We want to find the strain along [100] under uniaxial stress at which the minimum direct gap of Ga3P2N (Cc) comes to 0.935 eV, to within 0.010 eV, and use PBEsol calculations in Quantum ESPRESSO for this purpose. We cannot choose the setting freely, because runs are possible only at 0, +1, +2 and +3 %.

Our first run is at 0 %. It gives 1.072 eV. Since the first run, made at the end of the range, gave a value that was too high, every setting that could lower it lies on the same side. We take +2 % next and find 0.939 eV. This result is close enough to the target of 0.935 eV, and the search stops after two runs.